The question is at which pressure the band gap of F (R-3m) reaches 2.10 eV, within 0.03 eV. Calculations with LDA in Quantum ESPRESSO 7.5 answer it. The structures used here come from an earlier relaxation with HSE06+D3. Runs are available only at the following settings: 0, 2, 4, 6 and 8 GPa.

A first calculation at 0 GPa yields 2.73 eV. The first setting tried was the outermost one available. The value it produced was too high. Only one direction is left open. The next run uses 2 GPa and returns 2.38 eV.

A straight line through the last two runs reaches the target at about 3.6 GPa. The nearest available setting is 4 GPa. It gives 2.19 eV. More of the same change is needed. At 6 GPa the value is 2.05 eV. No available setting meets the target of 2.10 eV. The two neighbouring settings 4 GPa and 6 GPa bracket it. Both results fall outside the tolerance. The nearest is 6 GPa, which gives 2.05 eV. Linear interpolation puts the target near 5.3 GPa.

Every run is listed in the table that follows. The rows keep the order in which the runs were made.

```
pressure (GPa)	band gap (eV)
0	2.73
2	2.38
4	2.19
6	2.05
```